The aim was to find the pressure at which the density of K2CuPbCl6 (Fm-3m) reached 3.529 g/cm³, within 0.007 g/cm³. Each run was an r2SCAN calculation in VASP. Only 0, 0.5, 1 and 1.5 GPa were available as settings for the runs.

The first run, at 0 GPa, gave 3.391 g/cm³.
The last value was too low. The next setting, 1 GPa, was taken from the side indicated by the fact that pressure raises the density, and the run gave 3.487 g/cm³.
From the last two runs, a linear estimate placed the target near 1.44 GPa. The closest setting that could be used was 1.5 GPa, where the value was 3.532 g/cm³.
That value was close enough to 3.529 g/cm³, and the search stopped there, having taken three runs.

The table below lists all runs described above, in the order in which they were made.

```
pressure (GPa)  density (g/cm³)
0                         3.391
1                         3.487
1.5                       3.532
```